**Search for a chosen band gap among crystals that contain oxygen**

A band gap of 3.456 eV, within 0.100 eV, is sought among 8 crystals that contain oxygen. Candidates are calculated one after another with TPSS in VASP. Structure relaxation was done earlier, with r2SCAN+rVV10.

The mean atomic mass is already available for each candidate. It is shown in the table.

```
candidate  structure  mean atomic mass (u)
Cr2TeI2O        Pmm2                    84
MgH2O2         P-3m1                    12
Ca2TaBiO6       Pmm2                    57
MgCdPb2O4       P4mm                    77
CrTeO6          Amm2                    34
Sr2TaBiO6       Pmm2                    66
SnPHO3            Cc                    33
CrMoO6          Amm2                    30
```

Among crystals that contain oxygen, a higher mean atomic mass mostly goes with a smaller band gap, according to earlier results. The search made use of this.

Ca2TaBiO6 is calculated first. Its band gap comes out as 1.705 eV. This is too low. A crystal with a lower mean atomic mass is next. This is SnPHO3, with a mean atomic mass of 33 u. It gives 3.519 eV. This is the crystal that was looked for. No further crystals were checked.